# Tuning the mean nearest-neighbour distance of GaInS2 (single layer) by biaxial strain in its plane

The biaxial strain in its plane giving a mean nearest-neighbour distance of 2.4283 Å ± 0.0010 Å for GaInS2 (single layer) is sought. Runs are made with r2SCAN in GPAW 26.7.0. No settings other than -1, -0.5, 0, +0.5 and +1 % can be run.

A first run at 0 % gives 2.4377 Å. Result so far: too high. It is known that stretching a crystal usually moves its atoms apart. Accordingly, -1 % was run next and gave 2.4279 Å. The result lies within the tolerance of the target, so the search was ended after two runs.